Which of 9 crystals of space group I-4m2 that contain nitrogen has an elastic constant C33 of 185.20 GPa, within 20.00 GPa? Candidates are calculated one at a time with PBE in VASP 6.6.1. The table lists the volume per atom for each candidate, taken from earlier calculations.

```
candidate  volume per atom (Å³)
AlGa2N3                    11.4
B3PN2                       7.7
Sc2AlN3                    13.3
Al3P2N                     16.8
AlB2N3                      7.4
AlB2PN2                     9.5
Al3As2N                    18.2
YSc2InN4                   12.8
AlIn2N3                    14.1
```

Among crystals of space group I-4m2 that contain nitrogen, earlier results show that a larger volume per atom mostly goes with a lower elastic constant C33. This guides the choice of candidates.

The search starts with Al3As2N, whose elastic constant C33 comes out as 109.66 GPa.

Next, with a smaller volume per atom: Al3P2N (16.8 Å³), giving 130.93 GPa.

From a straight line through the last two runs, the target lies near a volume per atom of 13.2 Å³. Sc2AlN3 (13.3 Å³) is nearest among the rest and gives 198.89 GPa.

This is the crystal being looked for. The search ends after three runs.